## Finding the share of Ni replaced by Fe at which CoNi (WC type) reaches a given magnetocrystalline anisotropy energy

Using PBEsol in VASP, we search for the share of Ni replaced by Fe at which the magnetocrystalline anisotropy energy of CoNi (WC type) lies within 0.010 meV/atom of -0.185 meV/atom. Runs are available only at 0, 25, 50 and 75 %, and no intermediate settings may be used.

At 25 %, the starting point, the result is 0.036 meV/atom. That lies too high, but with only one result we cannot yet tell which way to move. A second run at 50 % gives -0.050 meV/atom. From a linear estimate through the last two runs, the target should lie near 89 %. The closest setting on offer is 75 %, which gives -0.187 meV/atom. This falls within the tolerance, and with it the search ends after three runs in all.